For TiO2 (I4_1/amd), the biaxial strain in the (001) plane that brings the mean nearest-neighbour distance to 1.9331 Å within 0.0050 Å was sought through calculations with rigid-ion Morse in LAMMPS 22 Jul 2025. No settings other than -3, -1.5, 0, +1.5 and +3 % can be used in the calculations.

At 0 %, the first calculation yielded 1.9195 Å. Because stretching a crystal usually moves its atoms apart, a value that is too low indicates on which side the next setting should lie. Accordingly, +1.5 % was tried, with a result of 1.9451 Å. The search was concluded without success. Neighbouring settings 0 % and +1.5 % give results on either side of 1.9331 Å, but outside the tolerance. A linear estimate puts the target at roughly +0.8 %, while the best available result is 1.9451 Å, for +1.5 %.